Target for this search: an elastic constant C11 of 121.83 GPa, within 1.00 GPa, among 17 crystals of space group P3m1 that contain phosphorus. The candidates are calculated one by one with GFN1-xTB in tblite 0.8.0.

The mean nearest-neighbour distance of each candidate is known from earlier calculations and is listed below.

| candidate | mean nearest-neighbour distance (Å) |
|---|---|
| Ga3In3AsP5 | 2.4828 |
| AlIn3P3N | 2.3874 |
| Ga5InAs3P3 | 2.4461 |
| Al3In3AsP5 | 2.4593 |
| Al3Ga3SbP5 | 2.4182 |
| In3As2P | 2.6023 |
| AlGaIn2P4 | 2.4723 |
| Al3BAs2P2 | 2.2554 |
| Ga5In3P8 | 2.4601 |
| Al2Ga4As5P | 2.4469 |
| Al6AsP5 | 2.3970 |
| AlGa2P3 | 2.4203 |
| Al2GaP3 | 2.4082 |
| Al2Ga4As3P3 | 2.4346 |
| AlGa2In3P6 | 2.4780 |
| Al2Ga6As7P | 2.4555 |
| AlB3AsP3 | 2.0591 |

In earlier work on crystals of space group P3m1 that contain phosphorus, crystals with a larger mean nearest-neighbour distance have mostly shown a lower elastic constant C11. The next candidate is chosen with this in mind.

First, Al3In3AsP5 was calculated, giving 103.02 GPa.

The value lies below the target. The next calculation was for Al6AsP5, which has a smaller mean nearest-neighbour distance (2.3970 Å), and the result was 123.55 GPa.

The straight line through the two latest results met the target at a mean nearest-neighbour distance of about 2.4022 Å, and Al2GaP3, at 2.4082 Å, was the nearest candidate left. It gave 121.34 GPa.

This identifies the crystal in question, and no further candidates were examined.